**Search among crystals of three elements for a specified elastic constant C12**

From a set of 10 crystals of three elements, a crystal with an elastic constant C12 of 144 GPa (tolerance 6 GPa) is sought. The calculations are carried out with TPSS in VASP, for one candidate at a time. Previous calculations give the following values of the formation energy for the candidates.

```
candidate,structure,formation energy (eV/atom)
PbZrO3,cubic perovskite,-2.5020
SnPbO3,cubic perovskite,-1.4284
LiRuN,P6_3mc,-0.0017
HfPbO3,cubic perovskite,-2.5983
Al4SbAs3,P-43m,-0.3715
V4CN3,Pm-3m,-0.9221
NaLiCl2,P4/mmm,-1.8220
PbTiO3,cubic perovskite,-2.3746
YGaN2,R-3m,-0.8594
HfTeF2,P4/mmm,-2.4689
```

Among crystals of three elements, earlier results indicate that a higher formation energy mostly goes with a higher elastic constant C12. The choice of candidates follows this trend. The initial calculation, for LiRuN, returns 201 GPa. With the value too high, YGaN2 is chosen next for its lower formation energy of -0.8594 eV/atom. The calculation returns 141 GPa. This lies within the tolerance around the target of 144 GPa, so this crystal is the one sought. The search required two runs.